At which share of Ga replaced by Al does the lattice parameter b of Ga2In2SeS3 (single layer) reach 6.599 Å, within 0.002 Å? PET-OMat-S calculations in UPET answer this. Only 0, 25, 50, 75 and 100 % are available as settings for the runs.

We start at 25 % and obtain 6.608 Å. The value is too high, and with only one run the direction is open, so a second run is made at 0 %. Result: 6.620 Å. A straight line through the last two runs reaches the target near 44 %. The nearest available setting is 50 %, which gives 6.599 Å. That meets the target 6.599 Å within the tolerance. Search complete after three runs.